Which biaxial strain in the (001) plane gives Li2GeO3 (Cmc2_1) a volume per atom of 10.425 Å³, within 0.020 Å³? Runs with PET-MAD-S 1.6 in UPET are used to find it. Runs are available only at -2.4, -1.6, -0.8 and 0 %.

Run one is at 0 % and gives 10.535 Å³.

The last result was too high. The next setting was chosen on the side indicated by a known effect. That effect is that stretching a crystal usually gives it more volume. With -0.8 %, the value is 10.422 Å³. No further runs are needed. The tolerance is met.